The question taken up next concerns Al3As2P (P3m1): which biaxial strain in the (0001) plane gives it a minimum direct gap of 3.72 eV, to within 0.01 eV? It is settled by calculations with PBE0 in PySCF. Geometries were taken from an earlier relaxation with PBEsol. Calculations are available at -0.5, 0, +0.5 and +1 % and at no other settings.

The first run, at +0.5 %, gives 3.61 eV. This is too low. Since a single run does not show in which direction to move, a second run is made at +1 %. It gives 3.53 eV. According to a straight line through the two most recent results, the target lies at about -0.19 %. Since the nearest setting available is 0 %, the next run is made there and gives 3.67 eV. Drawing a straight line through the two latest points, one expects the target at roughly -0.36 %. At -0.5 %, the nearest setting available, the calculation gives 3.72 eV. The target of 3.72 eV is thereby met within the tolerance, after four runs in all.

For reference, the table below lists every run in the sequence in which it was made.

| strain (%) | minimum direct gap (eV) |
|---|---|
| 0.5 | 3.61 |
| 1 | 3.53 |
| 0 | 3.67 |
| -0.5 | 3.72 |